LaFeNi4 (P-6m2): density controlled by biaxial strain in the (11-20) plane

Calculations with CHGNet 0.3.0, carried out in the chgnet package, are used to find the biaxial strain in the (11-20) plane that brings the density of LaFeNi4 (P-6m2) to 8.02 g/cm³, within 0.01 g/cm³. Runs exist for -1.2, 0, +1.2 and +2.4 % only.

The first run, at -1.2 %, gives 8.24 g/cm³. It is known that stretching a crystal usually lowers its density. With the current value too high, the next run uses +1.2 % and yields 8.10 g/cm³.

Drawing a straight line through the two latest results puts the target near +2.6 %. At +2.4 %, the nearest setting, the result is 8.02 g/cm³. At +2.4 %, with 8.02 g/cm³, the target of 8.02 g/cm³ is met. The search took three runs.